This part of the data set records a search for the biaxial strain in the (001) plane that brings the strain normal to the plane of Mg4TeSe3 (Cm) to 1.689 %, to within 0.300 %, using calculations with PBEsol in VASP 6.6.1. The settings available for runs are -3, -1.5, +1.5 and +3 %, and each run uses exactly one of them.

A first calculation at +1.5 % returns −1.736 %.

The result up to here was too low. Given that a crystal that is stretched in a plane usually gets thinner across it, the appropriate next setting was −1.5 %, and it gave 1.669 %.

The result falls within the tolerance around the target 1.689 %, which ended the search after two runs.